The goal is a density of states near the Fermi level of 1.8 states/eV per atom, within 0.1 states/eV per atom, among 9 crystals that contain molybdenum. The candidates are calculated one by one with r2SCAN in VASP. The geometries were taken from an earlier relaxation with PBE. For guidance, the table below gives the known mean atomic mass of each candidate.

```json
[
  {"candidate": "CoMoSi", "structure": "P-62m", "mean atomic mass (u)": 60.99},
  {"candidate": "TiMoSi2Ge2", "structure": "F222", "mean atomic mass (u)": 57.54},
  {"candidate": "TiMo2", "structure": "I4/mmm", "mean atomic mass (u)": 79.92},
  {"candidate": "FeMo2", "structure": "Fmmm", "mean atomic mass (u)": 82.58},
  {"candidate": "Ta2V3Mo3", "structure": "Pmm2", "mean atomic mass (u)": 100.32},
  {"candidate": "Hf2TiMo", "structure": "Heusler", "mean atomic mass (u)": 125.20},
  {"candidate": "GaFe3Mo3Ge", "structure": "Pm", "mean atomic mass (u)": 74.72},
  {"candidate": "WMoS6", "structure": "P4mm", "mean atomic mass (u)": 59.02},
  {"candidate": "Cr2WMoN2", "structure": "P4mm", "mean atomic mass (u)": 68.63}
]
```

To pick candidates, we rely on what earlier results for crystals that contain molybdenum show: those with a higher mean atomic mass mostly also have a higher density of states near the Fermi level.

Starting with Ta2V3Mo3, the density of states near the Fermi level is 1.0 states/eV per atom. Because the result is too low, we choose Hf2TiMo next, whose mean atomic mass of 125.20 u is higher. Its value is 1.8 states/eV per atom. That matches the target of 1.8 states/eV per atom closely enough, and this crystal is the one the search was after.